The task is to find the strain along [001] under uniaxial stress at which FeNi (P4/mmm) has a minimum optical phonon frequency of 208.93 cm⁻¹. A deviation of 0.70 cm⁻¹ is allowed. Each run is a calculation with PBEsol, done in VASP. A calculation is possible at -1.6, -0.8, 0, +0.8 and +1.6 %, but at no other setting.

We start at 0 %. The result is 212.11 cm⁻¹. The value exceeds the target. A second point is needed to see the trend. At −0.8 % we get 215.34 cm⁻¹. A straight line through the last two runs reaches the target at about +0.79 %. The nearest setting available is +0.8 %. It gives 208.72 cm⁻¹. This value is close enough to the target of 208.93 cm⁻¹. The search stops here.